### Ti3WSi3Ge (Pm): density of states near the Fermi level against biaxial strain in the (001) plane

For Ti3WSi3Ge (Pm), the density of states near the Fermi level depends on the biaxial strain in the (001) plane. This search finds the biaxial strain in the (001) plane that gives a density of states near the Fermi level of 0.650 states/eV per atom, within 0.009 states/eV per atom. The calculations are done with PBE in CP2K. The calculations start from structures that had already been relaxed with r2SCAN. Calculations are restricted to the settings -1.2, 0, +1.2 and +2.4 %.

A first calculation is made at 0 %. It returns 0.514 states/eV per atom.
The result lies below the target. The direction of change is not yet known. The next run, at +2.4 %, gives 0.649 states/eV per atom.
The result matches the target of 0.650 states/eV per atom within the tolerance. No further runs are needed.